Which of 11 crystals that contain iridium has a maximum lasting d-shell moment of 2.5 μB, within 0.1 μB? The maximum lasting d-shell moment is calculated with PBEsol+DMFT in w2dynamics, one candidate at a time. A relaxation with PBEsol preceded these calculations and provided the crystal structures. The DMFT results are for the paramagnetic state at 600 K.

We start from known values. The maximum instantaneous d-shell moment of each candidate has been calculated before, and the table shows the results.

| candidate | structure | max. instantaneous moment of a d shell (μB) |
|---|---|---|
| TiZnGaIr | F-43m | 1.61 |
| TaAlCoIr | P4mm | 1.40 |
| MnIr | P4/mmm | 2.63 |
| Co2NiIr | P4/mmm | 1.62 |
| Ni3Ag4Ir | R3m | 1.03 |
| Mn2Ir7 | P-31m | 2.66 |
| AlNiCuIr | Pmmm | 0.96 |
| MnIr5 | Cmmm | 2.60 |
| MgTiGaIr | F-43m | 1.63 |
| AlFeNiIr | Pmmm | 2.67 |
| SrTiGaIr | F-43m | 1.67 |

Among crystals that contain iridium, a larger maximum instantaneous d-shell moment mostly goes with a larger maximum lasting d-shell moment, according to earlier results. This helps us choose the next candidate.

We start with Ni3Ag4Ir. The calculation gives 0.5 μB. This is too low, so we turn to a crystal with a larger maximum instantaneous d-shell moment: MnIr, with 2.63 μB. It gives 1.8 μB. The result is below the target. The next candidate should have a larger maximum instantaneous d-shell moment, so we take AlFeNiIr (2.67 μB) and obtain 2.4 μB. This is the crystal we were looking for, so the search ends after three runs.